Searching crystals of three elements for a chosen band gap

We're looking among 12 crystals of three elements for one with a band gap of 3.7 eV, give or take 0.2 eV. Each candidate is calculated with revPBE in Quantum ESPRESSO 7.5, one after the other. One thing to keep in mind: the structures were relaxed beforehand with a different method, r2SCAN. We start with the mean atomic mass, which is known for all of them.

```
candidate         mean atomic mass (u)
GeSnO4 (Cmmm)                    42.56
HfNb3N4 (C2/c)                   64.15
TiSiO4 (F-43m)                   23.32
TiTaSi4 (C2/m)                   56.86
ZrSiO4 (F-43m)                   30.55
ScNbO4 (P-4m2)                   33.64
SnSiO4 (Cmmm)                    35.13
YNbO4 (P-4m2)                    40.97
Sn2TeS (P4/mmm)                  99.27
WMoO4 (Cmmm)                     57.30
LaSb2As3 (P-6m2)                101.20
Si3Ge3N8 (P31c)                  29.59
```

Earlier results for crystals of three elements show that those with a higher mean atomic mass mostly have a smaller band gap. That gives us a way to choose the next candidate.

The first candidate is TiSiO4, which gives 4.1 eV. The value is above the target, so we move to Si3Ge3N8, with its higher mean atomic mass of 29.59 u. It gives 3.7 eV. That is within the tolerance, so this crystal is the one we were looking for, found after two runs.